At which pressure does the band gap of TiWO5 (I4mm) come to 0.938 eV? The tolerance is 0.020 eV. To answer this, I ran PBEsol calculations in Quantum ESPRESSO 7.5. The set of possible settings is 0, 4, 8, 12 and 16 GPa, and no others can be run.

The first run, at 0 GPa, gives 0.718 eV. The first result, taken at the outermost setting, was under the target. The search can only move one way from there, so 4 GPa followed, giving 0.780 eV.

Following a straight line through the last two points, the target lies near 14.2 GPa. The next run is therefore at 16 GPa. It gives 1.019 eV. A linear estimate from the last two runs puts the target near 11.9 GPa. The closest setting I can use is 12 GPa. The result there is 0.929 eV. This result is within the tolerance of the target. The search ends here.